Out of 14 crystals that contain indium, we wanted the one whose minimum direct gap is 1.25 eV, give or take 0.05 eV. Each candidate was calculated in turn with PBEsol, using CP2K 2026.2. Before these calculations, the structures were relaxed with r2SCAN, which is a different method from the one used for the values here.

For each candidate, the mean atomic mass is already known, as listed below.

```
candidate           mean atomic mass (u)
ScZn3InO6 (R3m)                    41.08
In2O3 (Pbcn)                       55.53
AlGaIn3P5 (R3m)                    59.60
In2O3 (C2/m)                       55.53
Al2In3P5 (R3m)                     55.33
MgHfIn2O6 (P-3m1)                  52.84
LaAl2InO6 (R32)                    40.37
Al3InAsP3 (Cm)                     45.45
In4Te5S (Cm)                      112.93
Al3InSb3As (Cm)                    79.50
Rb2InAgCl6 (Fm-3m)                 60.63
AlGa2In2P5 (Cm)                    55.09
InSbO4 (P3_121)                    50.10
Al2InSb3 (I-4m2)                   89.01
```

Among crystals that contain indium, a higher mean atomic mass has mostly gone with a smaller minimum direct gap in earlier results. I used that to guide the choice.

Starting with In2O3 (C2/m), the calculated minimum direct gap is 0.80 eV. This is less than the target, which points toward a lower mean atomic mass. LaAl2InO6, with 40.37 u, gives 1.89 eV. The last two results, joined by a straight line, reach the target at a mean atomic mass near 49.27 u. InSbO4 is the nearest remaining candidate, at 50.10 u, and comes out at 1.84 eV. Too high, so the next choice is a crystal whose mean atomic mass is higher. That is Al2In3P5, at 55.33 u, and it comes out at 1.09 eV. From a linear estimate based on the last two results, a mean atomic mass of about 54.21 u is needed. Among the remaining crystals AlGa2In2P5, at 55.09 u, is nearest to that. It gives 1.22 eV. This crystal is the answer, since its result is within the tolerance of the target.